Which of 8 crystals of space group R3m that contain sulfur has a volume per atom of 20.02 Å³, within 0.50 Å³? The volume per atom is calculated for one candidate at a time with PET-OMat-S in UPET. The table below lists the mean atomic mass already known for each candidate.

```
candidate   mean atomic mass (u)
LiGaS2                      35.2
Sn4Se7S                     88.3
Cd3Hg2SeS4                  94.6
LiAlS2                      24.5
Cu5TeSe2S2                  66.7
LiBS2                       20.5
MnCdS2                      57.9
NiS                         45.4
```

Trend from earlier results, limited to crystals of space group R3m that contain sulfur: higher mean atomic mass, mostly larger volume per atom. Candidates are picked accordingly.

1. The first candidate is Cd3Hg2SeS4, with a calculated volume per atom of 27.21 Å³.
2. To bring the value down, MnCdS2 is taken next, with a lower mean atomic mass of 57.9 u. It gives 24.10 Å³.
3. Too high. The next choice is LiGaS2, whose mean atomic mass is lower at 35.2 u. It yields 20.55 Å³.
4. Linear estimate: mean atomic mass about 31.8 u. Nearest remaining candidate: LiAlS2, at 24.5 u. Result: 20.12 Å³.

This is the crystal that was looked for, after four runs.